The question was which of 8 crystals of space group Cm has a longitudinal speed of sound of 6.8 km/s, within 0.1 km/s. The longitudinal speed of sound had to be calculated with Tersoff in LAMMPS for one candidate at a time. As a starting point, here are the volumes per atom of the candidates from earlier calculations.

| candidate | volume per atom (Å³) |
|---|---|
| Si9Ge5 | 20.91 |
| Si11Ge | 20.23 |
| SiGe11 | 22.39 |
| Si9Ge | 20.27 |
| Si7Ge5 | 21.06 |
| Si7Ge3 | 20.76 |
| Si5Ge7 | 21.49 |
| Si13Ge | 20.21 |

The search was guided by a trend seen in earlier results for crystals of space group Cm, namely that a larger volume per atom mostly comes with a lower longitudinal speed of sound.

The search began with Si9Ge, which gave 7.9 km/s. As the value was too high, I moved to Si7Ge5, whose volume per atom of 21.06 Å³ is larger. It gave 6.6 km/s. Joining the last two results by a straight line suggests a volume per atom of about 20.94 Å³. I took Si9Ge5 (20.91 Å³), the nearest of those left, and obtained 6.8 km/s. This crystal is therefore the one sought, found after three runs.